## Finding the strain along [001] under uniaxial stress that gives Ba3In2O6 (I4/mmm) a chosen density

Calculations in MACE with MACE-MPA-0 are used here. They should find the strain along [001] under uniaxial stress at which Ba3In2O6 (I4/mmm) reaches a density of 6.18 g/cm³, within 0.01 g/cm³. We may pick from -2.4, -1.2, 0, +1.2 and +2.4 %. No other setting can be run.

The search begins at 0 %, with a result of 6.15 g/cm³.

Here the result is too low. It is known that stretching a crystal usually lowers its density. Following this, we try -1.2 %. It yields 6.19 g/cm³.

It meets the tolerance. In total the search took two runs.